Finding the pressure that sets the mean nearest-neighbour distance of KTlTeCl6 (P4_2/mmc)

For KTlTeCl6 (P4_2/mmc), the pressure is changed until the mean nearest-neighbour distance is 2.6810 Å, within 0.0030 Å. All runs are done with LDA in VASP. Only the values 0, 1.5, 3 and 4.5 GPa can be sampled in the calculations.

The first run, at 4.5 GPa, gives 2.6649 Å.

The value so far is too low. We know that pressure usually brings the atoms closer together. The next run therefore used 3 GPa. It gave 2.6818 Å.

This result lies close enough to the target of 2.6810 Å. The search stops after two runs.